### Which of the crystals of space group C2/m has the wanted formation energy

We search 10 crystals of space group C2/m for one whose formation energy equals -0.449 eV/atom within 0.050 eV/atom. Each candidate in turn gets a calculation with PBEsol in GPAW 26.7.0.

For each candidate, the mean nearest-neighbour distance is already known from earlier calculations:

| candidate | mean nearest-neighbour distance (Å) |
|---|---|
| MgZn2O3 | 2.1165 |
| BaAl2Ga2 | 2.8064 |
| MnZnSe2 | 2.6480 |
| W2MoSi6 | 2.5934 |
| In2BiSbS4 | 2.8346 |
| Sc2InN3 | 2.2306 |
| TiTa2NbC4 | 2.1909 |
| ZnGeO3 | 1.8210 |
| CdSnO3 | 2.0524 |
| Hf4ZnAl6Ag | 2.7436 |

To choose among the candidates, the search uses what earlier results show for crystals of space group C2/m, namely that a larger mean nearest-neighbour distance mostly comes with a higher formation energy.

For MnZnSe2, the first candidate, the calculated formation energy is -0.327 eV/atom. Since the value is too high, we choose W2MoSi6, with a smaller mean nearest-neighbour distance of 2.5934 Å. The calculation gives -0.493 eV/atom. That matches the target of -0.449 eV/atom, and the search stops after two runs.